Which of 11 crystals of space group C2/m has a Young's modulus of 56 GPa, within 10 GPa? The Young's modulus is calculated for one candidate at a time, with PBEsol in the unnamed code. From earlier calculations, we already have the volume per atom for each candidate:

| candidate | volume per atom (Å³) |
|---|---|
| ZrGeO4 | 12.95 |
| ZrTa4C5 | 11.24 |
| Zr3TiNb2N6 | 10.97 |
| GeSn2Te2Se2 | 27.29 |
| Mg4ZnO5 | 9.42 |
| Al2Ga2SiO8 | 10.16 |
| Ti2FeSe2S2 | 15.59 |
| Ti2Co3Pt2Ir | 13.02 |
| Sr2Sb2S3O2 | 21.28 |
| Zr5HfN6 | 11.73 |
| YScN2 | 12.77 |

Earlier results for crystals of space group C2/m show a trend. Those with a larger volume per atom mostly have a lower Young's modulus. This guides the choice. First up: Zr3TiNb2N6, with a Young's modulus of 411 GPa. Above target, so the search turns to a larger volume per atom. Sr2Sb2S3O2 has 21.28 Å³ and gives 67 GPa. That is too high. So a crystal with a larger volume per atom comes next: GeSn2Te2Se2, whose volume per atom is 27.29 Å³. It gives 37 GPa. After three runs, no match has turned up. The guiding rule, together with these results, places the wanted volume per atom between 21.28 Å³ and 27.29 Å³. No candidate left to try lies inside that window. Of all the crystals computed, Sr2Sb2S3O2 came nearest, with 67 GPa.